The aim is to find, among 13 films with (11-20) faces, a crystal whose electron affinity is 2.79 eV to within 0.10 eV. Candidates were calculated one after another using revPBE+D3(BJ) in CP2K. The crystal structures used here had previously been relaxed with PBE.

Values of the band gap from earlier calculations are available for all candidates and are shown in the table.

```
candidate           crystal structure                     film  band gap (eV)
ZnCdSe2(11-20)                    R3m                    4.2 Å          2.326
GaInAsN(11-20)                   P3m1                    5.6 Å          0.273
GaIn4Sb3As2(11-20)                R3m                    6.8 Å          0.457
GaInCu2O4(11-20)                P-3m1                    8.0 Å          0.182
InBP2(11-20)                      R3m                    3.7 Å          1.204
Si2GeC(11-20)                     R3m                    3.6 Å          0.874
CdTe(11-20)                  wurtzite                    9.3 Å          1.742
LaGaO3(11-20)                    R-3c                    5.6 Å          2.934
AlH3(11-20)                      R-3c                   11.2 Å          1.751
Cs2RbTlI4(11-20)                    –  11 Å, Tl at the surface          3.573
Al2GaIn2P5(11-20)                 R3m                    6.0 Å          0.721
Cs2RbKI4(11-20)                     –   11 Å, K at the surface          3.587
CsRbI2(11-20)                       –  11 Å, Rb at the surface          3.582
```

The selection is guided by earlier results for films with (11-20) faces: in these, a larger band gap mostly goes with a smaller electron affinity. Starting with GaInCu2O4(11-20), the result is 4.32 eV. The next candidate is AlH3(11-20), selected for its larger band gap of 1.751 eV, since the previous value was too high. Its result is 4.93 eV. With AlH3(11-20), the result departed from the target despite the rule of thumb. Other factors besides the band gap evidently play a part, and the search goes on. To lower the result, a candidate with a larger band gap is needed. Cs2RbKI4(11-20), at 3.587 eV, gives 1.59 eV. Linear estimate from the last two results: a band gap of about 2.927 eV. The closest remaining candidate is LaGaO3(11-20), at 2.934 eV. It gives 2.76 eV. This is the crystal that was looked for, and the search concludes after four runs.